# The biaxial strain in the (100) plane at which K2NbSbO6 (Pmm2) reaches a set minimum direct gap

Runs with LDA in SIESTA 5.4.2 are used to find the biaxial strain in the (100) plane at which K2NbSbO6 (Pmm2) reaches a minimum direct gap of 1.433 eV. A deviation of up to 0.020 eV is accepted. The structures used here come from an earlier relaxation with PBEsol. Calculations are available only at -3, -2, -1 and 0 %.

The starting point is -3 %. There the value is 1.610 eV. A value that is too high came from the first run. That run used a setting at the end of the range. The remaining candidates all lie on one side. -2 % comes next. The result is 1.428 eV. The tolerance is met. The search took two runs in total. The runs interpolate to about -2.03 % for a value of exactly 1.433 eV.